Question: which of the 9 crystals of space group P-3m1 has an effective hole mass of 0.808 mₑ, within 0.040 mₑ? The effective hole mass is calculated with PBE in Quantum ESPRESSO 7.5, one candidate at a time. For each candidate, the band gap is already available from earlier calculations:

```json
[
  {"candidate": "Ca2PbBr6", "band gap (eV)": 3.103},
  {"candidate": "ScAl3O6", "band gap (eV)": 4.154},
  {"candidate": "RbLiCu2Te2", "band gap (eV)": 0.680},
  {"candidate": "Ca2PbCl6", "band gap (eV)": 3.983},
  {"candidate": "Rb2ZrWCl6", "band gap (eV)": 0.401},
  {"candidate": "Ca2PbF6", "band gap (eV)": 4.834},
  {"candidate": "CdPb2S3", "band gap (eV)": 0.692},
  {"candidate": "KTlBr2", "band gap (eV)": 3.242},
  {"candidate": "CsAg3O2", "band gap (eV)": 1.372}
]
```

In earlier results for crystals of space group P-3m1, the effective hole mass is mostly larger where the band gap is larger. This is used to select among the candidates.

Run 1, RbLiCu2Te2: 0.231 mₑ. Too low, so a crystal with a larger band gap is next: CsAg3O2, with band gap 1.372 eV. It gives 0.769 mₑ. This meets the target of 0.808 mₑ, so the search ends with this crystal.